We calculate the maximum atomic spin moment of 13 films with (10-10) faces one by one with PBE in Quantum ESPRESSO 7.5 until one lands within 0.10 μB of 2.10 μB.

The table below lists the density of states near the Fermi level of each candidate from earlier calculations.

```
candidate            crystal structure                     film  DOS within 0.2 eV of the Fermi level (states/eV per atom)
TiCrSe2(10-10)                   P-3m1                   12.7 Å                                                        0.5
Ni2Pd(10-10)                 CdI2 type                    9.1 Å                                                        1.7
MnBi(10-10)                  NiAs type                   14.9 Å                                                        0.5
AlCo(10-10)                       R-3m                    3.9 Å                                                        1.1
Hf2CrN3(10-10)                   P-3m1                   11.0 Å                                                        0.4
FeSi(10-10)                  NiAs type                    7.2 Å                                                        0.9
CoRh(10-10)                       R-3m                    5.3 Å                                                        1.5
CoRu3(10-10)                         –   9 Å, Co at the surface                                                        1.3
Cr3Sb2As(10-10)                      –  10 Å, As at the surface                                                        0.5
Co2Pd(10-10)                 CdI2 type                    4.6 Å                                                        1.0
Nb3Mn3Bi2As4(10-10)                  –   9 Å, Bi at the surface                                                        0.8
FeGe(10-10)                     P6/mmm                   14.3 Å                                                        0.7
NiCu(10-10)                       R-3m                    4.4 Å                                                        1.2
```

Among films with (10-10) faces, those with a higher density of states near the Fermi level mostly have a smaller maximum atomic spin moment, according to earlier results. We use this to choose the next candidate.

The first calculation, for MnBi(10-10), returns a maximum atomic spin moment of 3.69 μB. That is too high, so the next candidate has a higher density of states near the Fermi level: AlCo(10-10), at 1.1 states/eV per atom. It gives 1.48 μB. A straight line through the last two results puts the target at a density of states near the Fermi level of about 0.9 states/eV per atom. The closest remaining candidate is FeSi(10-10), at 0.9 states/eV per atom, and it gives 1.25 μB. Against expectation, FeSi(10-10) shifts the result away from the target. We conclude that density of states near the Fermi level alone does not control it and continue. To raise the value, we pick a crystal with a lower density of states near the Fermi level, FeGe(10-10) at 0.7 states/eV per atom. It gives 2.13 μB. This crystal fits the target of 2.10 μB, and the search stops here.